We searched 15 crystals that contain gallium for one with a band gap of 2.33 eV, within 0.10 eV. Each candidate was calculated in turn with HSE06 in VASP. We took the structures from earlier relaxations with r2SCAN.

The known mean atomic mass of every candidate is listed below.

| candidate | mean atomic mass (u) |
|---|---|
| GaN (NiAs type) | 41.9 |
| Ga4SbAs3 (Cm) | 78.2 |
| Ga4AsPN2 (I-42m) | 51.6 |
| Ga2BiAs (P-4m2) | 105.8 |
| Al2GaP3 (I-4m2) | 36.1 |
| Al2Ga3In4BSb10 (C2) | 97.5 |
| ScGa5N6 (R3) | 39.8 |
| GaAgSe2 (P-4m2) | 83.9 |
| AlGaInAs3 (P3m1) | 72.7 |
| GaSb (rock salt) | 95.7 |
| AlGa5As2P4 (Cm) | 54.1 |
| Ga4Cu2AsPSe4 (C222) | 69.0 |
| Hf3GaN2 (Immm) | 105.5 |
| Al2GaInSb4 (P1) | 90.7 |
| Ga2Te3 (Imm2) | 104.4 |

Earlier results for crystals that contain gallium show that those with a higher mean atomic mass mostly have a smaller band gap. We used this to guide the choice.

The first calculation, for GaAgSe2, gives 0.93 eV. To raise the result, we chose Ga4AsPN2, whose mean atomic mass is lower (51.6 u). This gives 0.00 eV. For Ga4AsPN2, the value went the wrong way. The mean atomic mass alone does not decide the result. To raise the result, we chose Al2GaP3, whose mean atomic mass is lower (36.1 u). This gives 2.27 eV. The result is within the tolerance, so the search ends with this crystal after three runs.